### Which of the crystals that contain selenium has the wanted band gap

Target: band gap equal to 1.61 eV within 0.10 eV, among 14 crystals that contain selenium. Method LDA, code ABINIT, one candidate per run. The table lists the candidates and their mean atomic mass, which is known in advance.

| candidate | mean atomic mass (u) |
|---|---|
| MgCdSe2 (R3m) | 73.7 |
| Mg3ZnSe4 (P3m1) | 56.8 |
| MgZnSe2 (P3m1) | 61.9 |
| ZrSe2 (P4_2/nmc) | 83.1 |
| Na2Se (antifluorite) | 41.7 |
| Cu2Se (Pn-3m) | 68.7 |
| AgSe (zinc blende) | 93.4 |
| MgBeSe2 (P3m1) | 47.8 |
| Pb3TeSeS (P3m1) | 143.4 |
| CdSe (zinc blende) | 95.7 |
| MgCdSe2 (P3m1) | 73.7 |
| ZrHf2TiSe8 (P-42m) | 94.0 |
| Li4TeSeO6 (P1) | 27.5 |
| HgCdSe2 (R3m) | 117.7 |

Previous results for crystals that contain selenium say that a higher mean atomic mass mostly means a smaller band gap, at least within this group. The search relies on that.

The first run, for Li4TeSeO6, gives 3.11 eV.

Above target, so the next candidate has a higher mean atomic mass: MgCdSe2 (P3m1) at 73.7 u. It gives 1.25 eV.

Fitting a line through the last two results gives a mean atomic mass of roughly 64.8 u. Of the remaining crystals, MgZnSe2 comes closest with 61.9 u, and gives 1.57 eV.

That is close enough to 1.61 eV to be within the tolerance, so this crystal is the one sought.